The goal was to identify which of 10 crystals of space group F-43m that contain germanium has a transverse speed of sound of 2.75 km/s to within 0.07 km/s. For this purpose, the transverse speed of sound was calculated with r2SCAN in the unnamed plane-wave code, one candidate after another.

The following table gives, for each candidate, the mean nearest-neighbour distance known from earlier calculations.

| candidate | mean nearest-neighbour distance (Å) |
|---|---|
| HfMnIrGe | 2.668 |
| FeCoRuGe | 2.533 |
| MnCoRhGe | 2.552 |
| ZrMnIrGe | 2.682 |
| MnCoIrGe | 2.565 |
| Si7Ge8Sn | 2.414 |
| TiMnIrGe | 2.585 |
| Mg4SiGeO8 | 1.812 |
| TiMnRhGe | 2.573 |
| SiGeO4 | 1.621 |

Earlier results for crystals of space group F-43m that contain germanium link a larger mean nearest-neighbour distance to a lower transverse speed of sound in most cases, and this tendency served as a guide in choosing among them. We began with TiMnRhGe, for which the calculation yields 3.64 km/s. This is above the target, so we turned to a crystal with a larger mean nearest-neighbour distance, namely ZrMnIrGe (2.682 Å), which gives 2.74 km/s. With agreement within the tolerance, this crystal is the one sought, found after two runs.